The question here is at which biaxial strain in the (10-10) plane the mean nearest-neighbour distance of Mg14AlSb (P-6m2) reaches 3.085 Å, within 0.004 Å. Calculations with PBE in VASP answer it. Keep in mind that we can only run the calculations at -3.6, -2.4, -1.2 and 0 %, so the answer has to be one of those settings.

The first run, at 0 %, gives 3.109 Å. The current result is too high, and stretching a crystal usually moves its atoms apart. Putting those two together, the next setting to try was -2.4 %. It gave 3.059 Å. If the value changed linearly, the target would be reached near -1.2 %. So the next run is at -1.2 %, the nearest setting available, giving 3.084 Å. That is within the tolerance, so the search stops here.